## Search over biaxial strain in the (001) plane for a target strain normal to the plane in Ba2ZrTiO6 (P4mm)

We search for the biaxial strain in the (001) plane at which the strain normal to the plane of Ba2ZrTiO6 (P4mm) reaches −1.9 % within 0.2 %, computing each run with PET-MAD-S 1.6 in UPET. We restrict the calculations to the settings -3, -1.5, +1.5 and +3 %, since the setup admits no others.

We start at +1.5 % and obtain −1.0 %. The current value is too high. Since a crystal that is stretched in a plane usually gets thinner across it, the search moves to +3 %, which gives −1.9 %. The result meets the target of −1.9 % within the tolerance, so the search stops here.